Which of the crystals that contain cadmium has the wanted band gap

Using WC in PySCF, we calculate the band gap of 10 crystals that contain cadmium one by one until we find a band gap of 1.528 eV within 0.050 eV. The crystal structures had been relaxed with PBE before these calculations.

As a guide we use the mean atomic mass, known for all candidates and listed below.

```
candidate           structure  mean atomic mass (u)
ZnCdSeS                  Pmm2                    72
In2CdSe4                 Aem2                    94
RbCdCl3      cubic perovskite                    61
In2CdSe4                  I-4                    94
K2CdSiSe4                 I-4                    67
CdPbTeSe                  R3m                   132
In2CdSe4                 Ama2                    94
Tl2Cd2I3Cl3             P-4m2                   112
BaCd2P2                 P-3m1                    85
Cs2Cd2I3Cl3             P-4m2                    98
```

For crystals that contain cadmium, earlier results suggest a simple rule: a higher mean atomic mass usually means a smaller band gap. We let this rule steer the search. For CdPbTeSe, the first crystal we calculate, the band gap is 0.000 eV. With the value too low, the next choice is ZnCdSeS, which has a lower mean atomic mass of 72 u and gives 0.707 eV. The result is below target, so RbCdCl3, with a lower mean atomic mass of 61 u, is next. It gives 1.514 eV. The search ends here, since this is the crystal we wanted.